# Finding the share of Sb replaced by As that gives Al5GaSb6 (Pm) the wanted mean nearest-neighbour distance

At which share of Sb replaced by As does the mean nearest-neighbour distance of Al5GaSb6 (Pm) reach 2.67 Å, within 0.01 Å? I ran SevenNet-l3i5 calculations in SevenNet 0.13.0 to find out. For this check, the available settings are 0, 16.7, 50, 83.3 and 100 %, so the answer has to come from one of those.

Starting at 0 % gives 2.69 Å. First run: an extreme setting, and the value is too high. There is nothing further out in that direction, so the search moves the other way. 50 % gives 2.56 Å. Target is somewhere between 0 % and 50 %. Next run at 16.7 %: 2.63 Å. This search ends without a match. The target, 2.67 Å, falls between the results for the neighbouring settings 0 % and 16.7 %, and neither is close enough. 0 % comes nearest, with 2.69 Å. A linear estimate puts the target at roughly 6 %.